## Searching crystals that contain gallium for a target maximum atomic spin moment

We want to find, among 14 crystals that contain gallium, one with a maximum atomic spin moment of 2.05 μB give or take 0.09 μB. Each candidate is calculated in turn using VASP with PBEsol. Structure relaxation was done in an earlier step, using PBE.

Here is the density of states near the Fermi level for each candidate, as found in earlier calculations.

```
candidate   structure  DOS within 0.2 eV of the Fermi level (states/eV per atom)
VGaGeC           P3m1                                                        0.6
V3Mn3Ga2N2      P-4m2                                                        0.9
Mn2GaCoN       P4/mmm                                                        0.9
GaTlCo4Re2       R-3m                                                        1.0
GaFe3Mo3Ge         Pm                                                        0.7
Ga2Fe3Co3C       P4mm                                                        0.7
GaNi2Ru       Heusler                                                        1.5
GaFe6Sn         P-6m2                                                        0.6
GaFe2Ag4Si       R-3m                                                        1.1
MnGaGe         P4/nmm                                                        0.6
CeTi2Ga2Sb       P4mm                                                        1.9
Mn2GaAg4Si       R-3m                                                        0.3
V2GaAg4Si        R-3m                                                        1.0
GaFe2Sb          P2_1                                                        0.9
```

Among crystals that contain gallium, a higher density of states near the Fermi level has mostly gone with a smaller maximum atomic spin moment in earlier results, and the search uses this to choose candidates.

The first candidate is GaFe3Mo3Ge, and its maximum atomic spin moment comes out at 2.20 μB. Too high, so we pick a candidate with a higher density of states near the Fermi level. V3Mn3Ga2N2 has 0.9 states/eV per atom and gives 2.11 μB. That matches 2.05 μB within the tolerance, so this crystal is the one, found after two runs.